A crystal with the wanted surface energy among films with (100) faces that contain tin

Target: a surface energy of 0.513 J/m², within 0.030 J/m², for one of 9 films with (100) faces that contain tin. Calculations are done one at a time with SevenNet-l3i5 in SevenNet. From previous calculations, the mean nearest-neighbour distance of each candidate is listed below.

| candidate | crystal structure | film | mean nearest-neighbour distance (Å) |
|---|---|---|---|
| Cu2AuSn3(100) | C2/m | 10.9 Å | 2.661 |
| HfSnO4(100) | Cmmm | 10.1 Å | 2.039 |
| Ag3Sn(100) | Pmmn | 9.8 Å | 2.968 |
| VSnO4(100) | Cmmm | 9.7 Å | 1.949 |
| SrSnP(100) | P4/nmm | 4.3 Å | 2.606 |
| Sr2HfSnO6(100) | I4/m | 8.5 Å | 2.128 |
| Ba2SnPbO6(100) | I4/m | 5.9 Å | 2.168 |
| Cd2SnF6(100) | I4/mmm | 5.9 Å | 2.317 |
| Mn2FeSn(100) | Ama2 | 6.3 Å | 2.461 |

Earlier results for films with (100) faces that contain tin show that those with a larger mean nearest-neighbour distance mostly have a lower surface energy. This guides the choice.

Beginning with Sr2HfSnO6(100) gives 1.133 J/m².

Since the value is too high, a crystal with a larger mean nearest-neighbour distance is chosen next. This is Cu2AuSn3(100), with 2.661 Å, and it gives 0.460 J/m².

On a linear estimate, the required mean nearest-neighbour distance is about 2.619 Å. The nearest remaining crystal, SrSnP(100) with 2.606 Å, gives 0.535 J/m².

Match found. The search ends with this crystal.